Find, with PBE+D3(BJ) in VASP 6.6.1, the strain along [11-20] under uniaxial stress that gives Mo2TeSe3 (P3m1) a density of 7.441 g/cm³ within 0.005 g/cm³. Only the settings -1, -0.5, 0, +0.5 and +1 % are available for runs.

Start at -1 %, which gives 7.463 g/cm³. Stretching a crystal usually lowers its density. With the value too high, the search moves to 0 %, which gives 7.416 g/cm³.

A linear estimate puts the target at about -0.53 %, so -0.5 % is next and gives 7.439 g/cm³. This is within the tolerance of the target, so the search ends.